This section looks for a crystal among 12 crystals that contain indium whose maximum zone-centre phonon frequency without LO shift is 662.11 cm⁻¹, give or take 20.00 cm⁻¹. Candidates are calculated one by one with HISS in the unnamed code.

The mean nearest-neighbour distance of every candidate is already known from earlier calculations. The table below collects these values.

```
candidate      structure  mean nearest-neighbour distance (Å)
Zr3In             I4/mmm                               3.0808
AlIn3N4            P-43m                               1.9961
In2Rh       antifluorite                               2.7246
Y3InO              Pm-3m                               2.5798
In2Cu             I4/mcm                               2.7712
AlGaIn2Te4         I-42m                               2.8155
In2Ag       antifluorite                               2.8724
In2Pd       antifluorite                               2.7621
Ti2In           P6_3/mmc                               2.7537
In3BN4             P-43m                               1.8257
ScIn3N4            P-43m                               2.1136
In2Au       antifluorite                               2.8362
```

The choice is guided by earlier results for crystals that contain indium: those whose mean nearest-neighbour distance is larger mostly have a maximum zone-centre phonon frequency without LO shift that is lower.

First up is In2Rh, which gives 168.01 cm⁻¹.

Since the result is below the target, the next candidate should have a smaller mean nearest-neighbour distance. We pick In3BN4 (1.8257 Å), which gives 728.28 cm⁻¹.

From a linear estimate based on the last two results, the target lies at a mean nearest-neighbour distance of about 1.9319 Å. Among those left, AlIn3N4 is nearest (1.9961 Å) and gives 677.85 cm⁻¹.

This is the crystal we were looking for, so the search stops here.